The aim here is to find the biaxial strain in the (001) plane at which Si4Ge3SnC2 (Cm) has a mean nearest-neighbour distance of 2.0944 Å, give or take 0.0020 Å. Each run uses PBEsol in the unnamed plane-wave code. The available settings are limited to -2, -1, 0, +1 and +2 %.

The first run, at 0 %, gives 2.0786 Å.

+1 % comes next, because the value is too low and stretching a crystal usually moves its atoms apart. This run gives 2.0860 Å.

Drawing a straight line through the last two results puts the target near +2.1 %. We run the nearest available setting, +2 %, and get 2.0932 Å.

This is close enough to 2.0944 Å, and the search ends.